### ZnSiN2 (P3m1): the biaxial strain in the (0001) plane for a given volume per atom

The question is which biaxial strain in the (0001) plane brings the volume per atom of ZnSiN2 (P3m1) to 10.98 Å³ within 0.03 Å³. It is answered by runs with PET-OMat-S in UPET. Results can be obtained at -1.2, 0, +1.2 and +2.4 % only.

The search starts at 0 %. The result is 10.77 Å³.

So far the value is too low. It is known that stretching a crystal usually gives it more volume. This points to +2.4 % as the next setting. The result is 11.21 Å³.

The linear estimate from the last two runs is about +1.1 %. The next run uses the nearest available setting, +1.2 %, and gives 10.98 Å³.

This matches the target of 10.98 Å³ within the tolerance. The search stops here.